Calculations with PBEsol, carried out in VASP, are used to find the share of Cd replaced by Hg that brings the density of CdTe (zinc blende) to 6.58 g/cm³, within 0.10 g/cm³. Calculations are available only at the following settings: 0, 25, 50, 75 and 100 %.

The first run, at 100 %, gives 7.87 g/cm³. Too high a value at the very first setting, which lies at one end of the range, leaves settings on one side only. Of these, 50 % is tried next and gives 6.85 g/cm³. The last step went the right way but not far enough, so the next run goes further, to 0 %. It gives 5.82 g/cm³. The runs at 0 % and 50 % enclose the target. The next one, at 25 %, returns 6.34 g/cm³. No setting meets the target. Neighbouring settings 25 % and 50 % give results on either side of 6.58 g/cm³, both outside the tolerance. Of the two, 25 % comes closest with 6.34 g/cm³, and a linear interpolation places the target at about 37 %.